Searching among crystals that contain lutetium for a chosen mean nearest-neighbour distance

The search covers 11 crystals that contain lutetium, with the goal of a mean nearest-neighbour distance of 1.8665 Å within 0.0300 Å. One candidate at a time is calculated with LDA, run in VASP 6.6.1.

For all candidates, the mean atomic mass is known in advance, as shown below.

\begin{tabular}{lrr}
\hline
candidate & structure & mean atomic mass (u) \\
\hline
LuPd2Sn & Heusler & 126.63 \\
LuYGaN3 & P3m1 & 62.60 \\
LuAl2GaO6 & R3 & 39.47 \\
LuCu4Pt & F-43m & 104.04 \\
La2LuAlO6 & C2/m & 57.58 \\
Lu2Fe3NiB4C2 & C222 & 53.62 \\
Lu2SiGe & Pmn2\_1 & 112.66 \\
LuYTa2O8 & P2 & 62.81 \\
LaLuAl2O6 & P4/mmm & 46.38 \\
CsLuCuO3 & Imm2 & 69.90 \\
LuScV2O8 & I-4m2 & 37.48 \\
\hline
\end{tabular}

Earlier results for crystals that contain lutetium show that those with a higher mean atomic mass mostly have a larger mean nearest-neighbour distance. This trend guides the choice of the next candidate.

The first calculation, for LuCu4Pt, yields a mean nearest-neighbour distance of 2.5412 Å. As the result exceeds the target, we turn to a crystal with a lower mean atomic mass, namely Lu2Fe3NiB4C2 (53.62 u), which yields 1.8257 Å. A straight line through the last two results puts the target at a mean atomic mass of about 56.50 u. Of the candidates left, La2LuAlO6 (57.58 u) comes nearest, and it gave 2.0176 Å. After three runs, the search ends without a match. The results so far, taken together with the rule that guided the search, indicate that the wanted crystal should have a mean atomic mass between 53.62 u and 57.58 u. None of the untried candidates falls in that range, however. The closest result was that of Lu2Fe3NiB4C2, at 1.8257 Å.